Adjusting the pressure to set the density of TaAsCl (R3m)

In this section, the pressure was sought at which the density of TaAsCl (R3m) reached 8.46 g/cm³ to within 0.02 g/cm³. The runs were made with PBE+D3(BJ) in VASP 6.6.1. No settings other than 0, 0.5, 1 and 2 GPa could be used for the runs.

At 0 GPa, the first calculation yielded 8.37 g/cm³. The value obtained so far was too low. Since pressure raises the density, the next run used 0.5 GPa, which gave 8.45 g/cm³. The run at 0.5 GPa, with 8.45 g/cm³, met the target. In all, two runs had been made.